The question addressed here is which of 15 crystals of space group P2_1/m reaches a band gap of 4.4 eV, allowing a deviation of 0.1 eV. Candidates were calculated singly with r2SCAN in VASP. All calculations start from structures relaxed with r2SCAN+D3(BJ). The following table gives the previously known mean atomic mass for every candidate.

| candidate | mean atomic mass (u) |
|---|---|
| Mo2Te3Se | 108.95 |
| MgSnO2 | 43.75 |
| MoTe2 | 117.05 |
| Sb4Se3S3 | 82.01 |
| Ti2Te3Se | 92.92 |
| Mo2SeS3 | 61.18 |
| SnSeS | 76.58 |
| HfS3 | 68.67 |
| W2Te3Se | 138.24 |
| Re2Te3Se | 139.03 |
| Sb4Te3S3 | 96.60 |
| Sn2SeS3 | 68.76 |
| SnH9C3I | 20.77 |
| Mo2TeSe2S | 84.92 |
| PtSeS | 102.04 |

Within crystals of space group P2_1/m, the mean atomic mass and the band gap have mostly moved in opposite directions in earlier results, those with a higher mean atomic mass having a smaller band gap. The next candidate is chosen accordingly. The first candidate is SnSeS, whose band gap comes out as 1.1 eV. The value lies below the target. SnH9C3I, whose mean atomic mass is lower at 20.77 u, is therefore calculated next and gives 4.3 eV. This crystal meets the target within the tolerance and is the one sought.